Density of Ge2N2O (Cmc2_1) as a function of strain along [010] under uniaxial stress

For Ge2N2O (Cmc2_1), the strain along [010] under uniaxial stress is varied until the calculated density equals 4.56 g/cm³ within 0.01 g/cm³. All runs use LDA in VASP. Only the following settings can be evaluated: -2, -1, 0, +1 and +2 %.

A first calculation at -2 % yields 4.69 g/cm³.

At this stage the result is too high. It is known that stretching a crystal usually lowers its density. The search therefore moves to -1 %, where the value is 4.66 g/cm³.

The linear estimate based on the last two runs is approximately +2.3 %. The closest setting that can be used is +2 %, and it yields 4.56 g/cm³.

The result agrees with the target of 4.56 g/cm³ within the tolerance, so no further runs are needed.